**Picking out one of the crystals that contain indium by its band gap**

Out of 14 crystals that contain indium, which one has a band gap of 3.470 eV, within 0.100 eV? We calculate band gap one candidate at a time with SCAN in VASP 6.6.1. For the structures, we started from ones relaxed with PBEsol. We already have the mean atomic mass for every candidate, listed below.

| candidate | structure | mean atomic mass (u) |
|---|---|---|
| Zn3AlInO6 | R3m | 39.4 |
| Al2In3SbP4 | Cm | 64.4 |
| Sc2AlInO6 | Cm | 32.8 |
| InCuO2 | R-3m | 52.6 |
| InTlSe2 | I4/mcm | 119.3 |
| ScInO3 | C2/m | 41.6 |
| AlGaInP3 | Pmm2 | 50.7 |
| In6Sn | C2/m | 115.4 |
| ScInN2 | R3m | 46.9 |
| In4P3N | P-43m | 70.8 |
| AlInSbN | Pmm2 | 69.4 |
| In2CuAgCl8 | P-4 | 57.1 |
| MgAlInO4 | R3m | 32.9 |
| GaInBi2O6 | P-6m2 | 69.8 |

In crystals that contain indium, the trend from earlier results is that the band gap is mostly smaller where the mean atomic mass is higher. We'll let that guide the choice.

We begin with Zn3AlInO6 and get a band gap of 0.647 eV.

This is too low. A crystal with a lower mean atomic mass is next. This is Sc2AlInO6, with a mean atomic mass of 32.8 u. It gives 3.454 eV.

That matches the target of 3.470 eV within the tolerance, so this crystal is the one we wanted.